## Tuning the mean nearest-neighbour distance of Cd6TeSe2S3 (P3m1) by biaxial strain in the (0001) plane

For Cd6TeSe2S3 (P3m1), the biaxial strain in the (0001) plane is sought at which the mean nearest-neighbour distance equals 2.563 Å to within 0.001 Å. The runs are done with Stillinger-Weber in LAMMPS. Runs are available only at -1.5, -0.75, 0, +0.75 and +1.5 %.

A first calculation at 0 % yields 2.570 Å. It is known that stretching a crystal usually moves its atoms apart. The value so far being too high, −0.75 % was chosen next and gave 2.565 Å. The direction was correct, the step too short. A run at −1.5 % gives 2.560 Å. The target of 2.563 Å falls between the results of the neighbouring settings −1.5 % and −0.75 %. No setting lies between them, and neither result is within the tolerance. −0.75 % gives the closest value, 2.565 Å. Linear interpolation estimates the crossing at about −1.05 %.

The table below lists all runs described above, in the order in which they were made.

| strain (%) | mean nearest-neighbour distance (Å) |
|---|---|
| 0 | 2.570 |
| −0.75 | 2.565 |
| −1.5 | 2.560 |